Among 12 crystals that contain lithium, a crystal with a minimum direct gap of 0.8 eV within 0.2 eV is sought. The minimum direct gap is obtained for one candidate after another from PBE+D3(BJ) calculations in SIESTA. The candidates and their mean nearest-neighbour distance, as obtained in earlier calculations, are listed in the table below.

```
candidate             mean nearest-neighbour distance (Å)
Ba2NaLiBi2 (P-62m)                                  3.304
Li6IClO2 (P4/mmm)                                   2.123
Li3As (P6/mmm)                                      2.496
Li2CuBr3 (P-3m1)                                    2.683
LiBr (zinc blende)                                  2.516
LiBr (rock salt)                                    2.705
Li5BrCl4 (I4/mmm)                                   2.502
LiCl (rock salt)                                    2.529
BaLiP (P-62m)                                       2.996
Ba2NaLiAs2 (P-62m)                                  3.077
Li3Bi (Fm-3m)                                       2.841
Li2Te (antifluorite)                                2.768
```

The selection relies on a trend seen in earlier results for crystals that contain lithium: those with a larger mean nearest-neighbour distance mostly have a smaller minimum direct gap.

The search begins with Li6IClO2. Its minimum direct gap is calculated as 4.4 eV.

With the result too high, a candidate with a larger mean nearest-neighbour distance is selected, namely Li2CuBr3 at 2.683 Å. It yields 2.4 eV.

From a straight line through the previous two results, the target should lie at a mean nearest-neighbour distance of about 3.131 Å. The nearest remaining crystal, Ba2NaLiAs2 at 3.077 Å, gives 0.8 eV.

This is the crystal that was sought, and the search ends.